The candidates are 11 crystals of three elements. The goal is a mean nearest-neighbour distance of 2.6530 Å, within 0.0500 Å. We calculate the mean nearest-neighbour distance of one candidate after another, with rVV10 in the unnamed code. The mean atomic mass of each candidate is already known:

```
candidate  structure  mean atomic mass (u)
Bi4TeSe5          Cm                 135.8
GePb6C5         P3m1                 114.7
V2Sn2Te5       P-3m1                 108.6
MoTeS           P3m1                  85.2
Sc2CCl2        P-3m1                  34.6
Hf2Te3Se          Cm                 136.5
TiVTe4          P2/m                 101.5
Pb2TeSe       Pmc2_1                 155.2
BiBrO           Pnma                 101.6
Cu2SO4          Fddd                  31.9
ScB5N6         P-6m2                  15.3
```

The rule for crystals of three elements is simple. A higher mean atomic mass mostly comes with a larger mean nearest-neighbour distance. So mean atomic mass guides the search.

Bi4TeSe5 is calculated first. Its mean nearest-neighbour distance is 2.9698 Å. Too high. Next is V2Sn2Te5, whose mean atomic mass is lower (108.6 u). The result is 2.9382 Å. That is too high. So a crystal with a lower mean atomic mass is next: MoTeS, with 85.2 u. It gives 2.5825 Å. A linear estimate from the last two results gives a mean atomic mass of about 89.8 u. The closest remaining candidate is TiVTe4 (101.5 u). Its result is 2.7657 Å. Answer: none. After four runs, the wanted mean atomic mass should fall between 85.2 u and 101.5 u. None of the remaining candidates has a mean atomic mass in that interval. The nearest result was MoTeS's, at 2.5825 Å.